At which biaxial strain in the (0001) plane does the density of SnC (P6_3mc) come to 6.868 g/cm³, within 0.020 g/cm³? This was determined from PBEsol calculations in the unnamed plane-wave code. Within this study, runs can be made at -1.6, -0.8, 0, +0.8 and +1.6 % and at no other setting.

The first run, at -0.8 %, gives 6.907 g/cm³. At this stage the result was too high. It is known that stretching a crystal usually lowers its density, so +0.8 % was chosen next, giving 6.730 g/cm³. Between -0.8 % and +0.8 % the result crosses the target. At 0 %, the next run gives 6.818 g/cm³. Between the adjacent settings -0.8 % and 0 % the result passes through the target of 6.868 g/cm³, yet neither falls within the tolerance. -0.8 % gives the nearest value, 6.907 g/cm³. Interpolating linearly, the target would be met at about -0.45 %.